Let's find a crystal among 13 crystals of two elements whose elastic constant C12 is 29 GPa, within 5 GPa. We run SevenNet with SevenNet-l3i5+D3(BJ) on one candidate at a time. Earlier calculations give us the volume per atom of every candidate, as listed here:

| candidate | volume per atom (Å³) |
|---|---|
| In2S3 (R-3m) | 22.12 |
| SrSe (rock salt) | 30.07 |
| KN3 (P4/mmm) | 17.22 |
| Bi2Te3 (R-3m) | 33.55 |
| Bi8Se9 (R-3m) | 28.90 |
| CdSe (zinc blende) | 28.73 |
| PCl3 (P6_3) | 30.13 |
| SiC (P6_3mc) | 10.27 |
| Bi2S3 (R-3m) | 25.13 |
| AlAs (zinc blende) | 22.78 |
| RbN3 (R-3m) | 23.01 |
| HgS (P6_3mc) | 26.06 |
| GaN (zinc blende) | 11.53 |

To choose the next candidate, we lean on earlier results for crystals of two elements, which show that those with a larger volume per atom mostly have a lower elastic constant C12. Starting with In2S3, the elastic constant C12 is 49 GPa. The result exceeds the target, so a larger volume per atom is needed. Bi2S3 has 25.13 Å³ and gives 28 GPa. This is the crystal we were looking for, so the search ends here.